The goal is a strain normal to the plane of 0.4 % for TiNbVN3 (P3m1), within 0.1 %, by adjusting the biaxial strain in the (11-20) plane. The runs below were done with PBE in Quantum ESPRESSO 7.5. Runs can be set up at -1.6, -0.8, +0.8 and +1.6 %, but not at any setting other than these.

I started at -1.6 %, which gives 0.9 %.

So far the result is too high, and because a crystal that is stretched in a plane usually gets thinner across it, the search moves to -0.8 %. That run gives 0.4 %. That counts as a match for the target, and the search is finished after two runs.